Picking one of the crystals that contain phosphorus by its band gap

Goal: a band gap of 1.059 eV, within 0.060 eV, among 11 crystals that contain phosphorus. Method: PBE in ABINIT, applied to one candidate after another. We already know the mean atomic mass of every candidate. It is listed below:

| candidate | structure | mean atomic mass (u) |
|---|---|---|
| AlGaBP3 | Pm | 33 |
| Ga3As2P | I-4m2 | 65 |
| Ga3AsP2 | Imm2 | 58 |
| BPO4 | I-4 | 18 |
| Ti2PN | P4/mmm | 35 |
| Ga2Tl2SbAsP2 | Pmm2 | 101 |
| Ga3Sb2P | C222 | 81 |
| BaLiP | P-6m2 | 58 |
| Si2P2O | Cmc2_1 | 27 |
| Ga4SbAs2P | Amm2 | 73 |
| Ga8As7P | Cm | 70 |

Among crystals that contain phosphorus, a higher mean atomic mass mostly goes with a smaller band gap. Earlier results show this. It guides which candidate to try next.

First candidate: Ga2Tl2SbAsP2, with a band gap of 0.000 eV.

Too low. The next choice is Ga4SbAs2P, whose mean atomic mass is lower, at 73 u. Its result is 0.000 eV.

The result is too low. Ga3AsP2 has a lower mean atomic mass, namely 58 u. It comes out at 1.042 eV.

This crystal is the one sought. The search took three runs.